Which of 11 tin-doped crystals has a substitution energy of -0.477 eV, to within 0.100 eV? The substitution energy is calculated with rev-vdW-DF2 in VASP, one candidate at a time. We begin with the change in volume per atom of each candidate, known from previous calculations and set out below.

| candidate | crystal structure | defect | change in volume (%) |
|---|---|---|---|
| GeSb2S4 | R3m | Sn-doped, cell of 28 atoms | -0.63 |
| Cr2SiGeTe6 | R3 | Sn-doped, cell of 30 atoms | 2.73 |
| GaSe | P-6m2 | Sn-doped, cell of 32 atoms | 1.64 |
| CrInCl2O2 | Pmm2 | Sn-doped, cell of 24 atoms | 5.24 |
| ZrTiTeSe3 | Pm | Sn-doped, cell of 24 atoms | 3.04 |
| BiI | C2/m | Sn-doped, cell of 24 atoms | -0.78 |
| Sb4Te3Se3 | P-1 | Sn-doped, cell of 30 atoms | -0.31 |
| VSbSe4 | P-6m2 | Sn-doped, +2% biaxial strain in the (0001) plane, cell of 24 atoms | 0.62 |
| ScAlSe3 | P3m1 | Sn-doped, cell of 35 atoms | 2.06 |
| PbO | P4/nmm | Sn-doped, cell of 32 atoms | -0.84 |
| GeBi4Se7 | P-3m1 | Sn-doped, cell of 36 atoms | -0.79 |

Previous results for tin-doped crystals suggest that a larger change in volume per atom generally accompanies a higher substitution energy. The choice of candidate is guided by this.

Starting with Sn-doped BiI, the calculation gives 0.631 eV. That is too high, so we turn to a crystal with a smaller change in volume per atom: Sn-doped PbO, whose change in volume per atom is -0.84 %. It gives -0.495 eV. This is the crystal we were looking for, so the search ends here.